## Finding the strain along [110] under uniaxial stress that gives YSc2InN4 (I-4m2) a target volume per atom

To find the strain along [110] under uniaxial stress that brings the volume per atom of YSc2InN4 (I-4m2) to 11.901 Å³ (within 0.010 Å³), I ran a series of LDA calculations with CP2K. The settings available are -3, -2, -1 and 0 %. No other values can be run.

Starting at 0 %, the run gives 12.071 Å³. At this point the result is too high. The physics helps here: stretching a crystal usually gives it more volume. So -2 % is the sensible next step, and it returns 11.938 Å³. From the last two results, a straight line hits the target at roughly -2.6 %. The nearest setting, -3 %, gives 11.872 Å³. Neither -3 % nor -2 % is within the tolerance, although the target of 11.901 Å³ sits between their results and no setting lies between them. The closest result belongs to -3 %: 11.872 Å³. A linear estimate places the target at about -2.6 %.